Which of 13 crystals of two elements has a band gap of 0.57 eV, within 0.10 eV? To answer this, the band gap of one candidate after another is calculated with PBEsol+D3(BJ) in PySCF. All crystals were first relaxed with PBEsol, and the calculations were then performed on the relaxed structures.

Each candidate's mean atomic mass, which is already available, is given in the table below.

```
candidate,mean atomic mass (u)
GaP (zinc blende),50.35
Li2Te (antifluorite),47.16
KH (rock salt),20.05
In2Te3 (P6_1),122.49
CaH2 (Pnma),14.03
Nd2O3 (P-3m1),67.30
SiC (zinc blende),20.05
InN (wurtzite),64.41
InP (zinc blende),72.90
ZnSe (wurtzite),72.18
BaH2 (Pnma),46.45
AlP (zinc blende),28.98
CdSe (zinc blende),95.69
```

Earlier results for crystals of two elements show that those with a higher mean atomic mass mostly have a smaller band gap. This trend guides the choice of the next candidate.

Starting with CdSe, we obtain 0.44 eV. Since the last result is too low, InP is chosen next for its lower mean atomic mass of 72.90 u. The calculation gives 0.56 eV. The result falls within the tolerance, so this crystal is the one sought, found after two runs.